# Searching over the pressure for a wanted band gap of Al7GaN8 (Cm)

The task is to find the pressure at which Al7GaN8 (Cm) has a band gap of 4.038 eV. A deviation of 0.010 eV is allowed. Each run uses PBEsol in Quantum ESPRESSO. Settings in between cannot be run. The allowed settings are 0, 2.5, 5 and 7.5 GPa.

A first run at 0 GPa gives 3.754 eV.

The first run sits at one end of the available settings. Its value is too low. Settings on one side remain to be tried. Next comes 5 GPa, with a result of 3.944 eV.

A linear estimate from the last two runs points to about 7.5 GPa. We take the nearest setting, 7.5 GPa. The result is 4.033 eV.

The tolerance is met. The search took three runs in total.